### The biaxial strain in the (100) plane that gives Ag5Cl4F (I4/mmm) a chosen volume per atom

Runs with PET-OMAD-S in UPET determine the biaxial strain in the (100) plane at which Ag5Cl4F (I4/mmm) has a volume per atom of 20.50 Å³, within 0.02 Å³. Only the settings 0, +1, +2 and +3 % are available for this search.

At 0 %, the first calculation gives 20.41 Å³. The current value is too low. It is known that stretching a crystal usually gives it more volume. This points the search to +2 %, and the run there gives 20.61 Å³.

A linear estimate from the last two runs puts the target near +0.9 %. The run at +1 %, the closest setting available, gives 20.50 Å³. With this result inside the tolerance, the search concludes after three runs.